# Crystals that contain manganese: screening by mean nearest-neighbour distance

Using PBE in the unnamed code, candidates from 11 crystals that contain manganese are calculated one after the other until one has a mean nearest-neighbour distance within 0.03 Å of 2.11 Å. The mean atomic mass of each candidate is already known and is listed below.

```
candidate      structure  mean atomic mass (u)
Mn2FeCo2Ni2Cu       P4mm                    58
TaMnZn              Ama2                   100
YMnO3               R-3c                    38
BaMnPbSb            Imm2                   130
Mn3Zn2Cr3C2        P-4m2                    48
MnCoO3               R-3                    32
LuMnCoSi2          I-4m2                    69
Li2Mn3CdO8          R-3m                    30
Mn3Fe2CoPt2         C2/m                    91
MnCo6Ni5            P3m1                    59
MnCdSe2         I4_1/amd                    81
```

Guiding the choice: in earlier results for crystals that contain manganese, those with a higher mean atomic mass mostly had a larger mean nearest-neighbour distance. For Li2Mn3CdO8, the first candidate, the calculated mean nearest-neighbour distance is 1.92 Å. The result lies below the target, so the search moves to a higher mean atomic mass. Mn3Zn2Cr3C2, at 48 u, gives 2.09 Å. That matches the target within tolerance, and the search ends with this crystal.